This search looks for the strain along [1-100] under uniaxial stress that brings the band gap of GaS (R-3m) to 1.86 eV, with a tolerance of 0.01 eV, using r2SCAN calculations run in GPAW. Structural relaxation had been done separately, with PBE+D3(BJ), prior to the calculations reported here. The calculations are restricted to the following settings: -3, -2, -1 and 0 %.

The initial setting is 0 %, and it gives 1.89 eV. The starting setting was at one end of the range, and the value it produced is too high. This leaves only settings on one side to try. We therefore continue with −2 %, which yields 1.82 eV. Drawing a straight line through the two most recent points gives roughly −0.9 % for the target. The closest setting we can use is −1 %, and it yields 1.86 eV. This lies within the tolerance, which completes the search.